Our goal here is a density of 5.58 g/cm³ for Sc2Ge2Te5 (P-3m1), within 0.01 g/cm³. We vary the strain along [11-20] under uniaxial stress and calculate each setting with rev-vdW-DF2 in VASP 6.6.1. The runs are limited to -1.2, 0, +1.2 and +2.4 %, and nothing in between.

At 0 %, our first calculation gives 5.65 g/cm³. Right now we are too high. Here the physics helps: stretching a crystal usually lowers its density. That points us to +2.4 %, which gives 5.58 g/cm³. Close enough: the result sits within the tolerance, so the search ends here.